Among 11 crystals that contain aluminium, the aim was to find one whose mean nearest-neighbour distance is 2.033 Å, give or take 0.030 Å. Each candidate was calculated in turn with r2SCAN, using VASP 6.6.1.

The mean atomic mass of every candidate is already known and is listed below.

| candidate | mean atomic mass (u) |
|---|---|
| Y2AlInN4 (P2/m) | 47 |
| AlGaPN (P3m1) | 35 |
| LuMn4Al8 (I4/mmm) | 47 |
| Al2Ga3InSb6 (P3m1) | 92 |
| ScAlGa2N4 (P3m1) | 33 |
| Ti2TaAlW4 (P4/mmm) | 130 |
| Al2B3N5 (R3m) | 16 |
| Al9CoNi5 (R3) | 40 |
| AlIn3Cu4O8 (P2/m) | 47 |
| Al3GaSe6 (Cm) | 62 |
| Al4CoPtRu2 (Cmmm) | 71 |

Among crystals that contain aluminium, a higher mean atomic mass usually goes with a larger mean nearest-neighbour distance, at least in earlier results. That steered which candidates I picked. The search began with Al2Ga3InSb6, giving 2.680 Å. Since the result is above the target, I picked ScAlGa2N4, whose mean atomic mass is lower, at 33 u. It came out at 1.949 Å. A linear estimate from the last two points suggests a mean atomic mass of roughly 40 u. The closest remaining candidate is Al9CoNi5 at 40 u, which gave 2.413 Å. Drawing a straight line through the two latest results gives about 34 u for the mean atomic mass. AlGaPN, at 35 u, is the nearest of the remaining crystals, and its result was 2.033 Å. This crystal fits the target, so no further candidates needed checking.